## Which of the crystals of space group P3m1 comes closest to the wanted Fermi velocity

Candidates from a set of 11 crystals of space group P3m1 are calculated in turn, with LDA (VWN) in FLEUR, until one has a Fermi velocity within 0.080 ×10⁵ m/s of 3.986 ×10⁵ m/s. The geometries come from an earlier relaxation with PBE+D3(BJ).

The candidates and their known mean atomic masses are listed here.

| candidate | mean atomic mass (u) |
|---|---|
| ZrTeSe | 99.27 |
| NbAsBr | 82.58 |
| CdHgAsCl | 105.84 |
| AuSbPF | 92.18 |
| NbPBr | 67.93 |
| TiSeS | 52.97 |
| NbBiBr | 127.26 |
| NbSbBr | 98.19 |
| VAsCl | 53.77 |
| SnTeSe | 108.43 |
| Zn2BiBr | 104.91 |

Among crystals of space group P3m1, a higher mean atomic mass has mostly gone with a higher Fermi velocity in earlier results. The choice of candidates follows this.

1. Starting with NbSbBr, the result is 3.679 ×10⁵ m/s.
2. A value below the target calls for a higher mean atomic mass. The choice is Zn2BiBr, whose mean atomic mass is 104.91 u, and its result is 4.306 ×10⁵ m/s.
3. Joining the last two results by a straight line gives a mean atomic mass of about 101.48 u for the target. ZrTeSe, whose mean atomic mass is 99.27 u, is the nearest remaining choice and gives 4.302 ×10⁵ m/s.

The search ends without a match. From the results so far and the rule guiding the search, the wanted crystal should have a mean atomic mass between 98.19 u and 99.27 u. None of the untried candidates falls in that interval. The closest result was that of NbSbBr, at 3.679 ×10⁵ m/s.